A search was made among 9 crystals that contain aluminium for a minimum direct gap of 0.24 eV, within 0.05 eV, with each candidate calculated in turn using TPSS in VASP.

Values of the mean nearest-neighbour distance for each candidate were available from earlier calculations and are listed in the following table.

| candidate | structure | mean nearest-neighbour distance (Å) |
|---|---|---|
| Sc3AlN4 | R-3m | 2.192 |
| Sc2AlGaN4 | R3m | 2.154 |
| Al2InSb3 | I-4m2 | 2.720 |
| AlIn5As4P2 | Cm | 2.561 |
| YAlN2 | R-3m | 2.215 |
| ZrAl2PbO6 | R32 | 1.976 |
| Al2GaAsP2 | P3m1 | 2.392 |
| Al2Ga3InP6 | P3m1 | 2.391 |
| LaTiAlSnO6 | F-43m | 2.071 |

In earlier results for crystals that contain aluminium, crystals whose mean nearest-neighbour distance was larger mostly had a smaller minimum direct gap. Candidates were chosen with this in mind.

1. The first calculation, for Sc2AlGaN4, yielded 1.49 eV.
2. To lower the result, a candidate with a larger mean nearest-neighbour distance was selected, namely AlIn5As4P2 (2.561 Å). It gave 0.22 eV.

The target was met by AlIn5As4P2, with a value of 0.22 eV, after two runs.